We want to know at which biaxial strain in the (110) plane the Poisson's ratio of GaInN2 (P-4m2) comes to 0.3076, allowing a deviation of 0.0010. Calculations with PBEsol in Quantum ESPRESSO 7.5 give the answer. Keep in mind that the settings are fixed in advance. Only -2, -1, 0, +1 and +2 % can be used.

The first run, at 0 %, gives 0.2997.

We are below the target, but one run cannot tell us the direction. A second run at -2 % gives 0.3155.

The last two runs define a straight line, which crosses the target at about -1.0 %. At -1 %, the nearest available setting, the result is 0.3070.

This meets the tolerance, and the search finishes.